A screen of crystals that contain silicon for a given mean nearest-neighbour distance

We search among 12 crystals that contain silicon for one with a mean nearest-neighbour distance of 1.7708 Å. A difference of 0.0090 Å is allowed. Each candidate is calculated in turn with rigid-ion Morse in LAMMPS 22 Jul 2025.

For each candidate we already know the mean atomic mass:

```
candidate           mean atomic mass (u)
SiGe3Sn4O16 (Immm)                  40.7
TiSi2O6 (C2)                        22.2
Zr2SiSnO8 (Imm2)                    38.1
ZrSi2SnO8 (Pmmm)                    32.8
Mg2SiGeSn2O10 (Cm)                  34.2
SnSiO4 (P312)                       35.1
Mg4SiGeO8 (P3m1)                    23.3
SiGe3O8 (P-4m2)                     31.2
ZnSiO3 (R3c)                        28.3
SiGe3O8 (Pmm2)                      31.2
Sc2ZrSiO7 (Cmc2_1)                  29.2
Zr2SiGeO8 (Pm)                      34.3
```

The mean atomic mass helps us here. In earlier results for crystals that contain silicon, crystals with a higher mean atomic mass mostly also had a larger mean nearest-neighbour distance.

The first candidate is Mg2SiGeSn2O10. Its mean nearest-neighbour distance comes out as 1.8697 Å. This lies above the target. So we move to a lower mean atomic mass. Sc2ZrSiO7 has 29.2 u and gives 1.9024 Å. The result for Sc2ZrSiO7 moved away from the target, against the rule of thumb. So the mean atomic mass is not all that counts. We continue the search. Since the value was above the target, the search moved to a lower mean atomic mass with Mg4SiGeO8, at 23.3 u, which gave 1.7793 Å. It is within the tolerance, so the search ends with this crystal.